The task is set for CdCu2SnS4 (I-42m). At which biaxial strain in the (001) plane does its in-plane stress come to 1.691 GPa, within 0.200 GPa? Calculations with PBE+D3 in CP2K 2026.2 are used to answer this. Only the settings -2.4, -1.2, +1.2 and +2.4 % are available for runs.

At -2.4 %, a first value of -1.827 GPa is obtained. -1.2 % is chosen next. The reason is that the current value is too low and more stretching needs more tensile stress. The run at -1.2 % gives -0.869 GPa. A straight line through the last two runs reaches the target at about +2.0 %. The nearest available setting is +2.4 %. It gives 1.673 GPa. The result is close enough to 1.691 GPa, and the search is complete.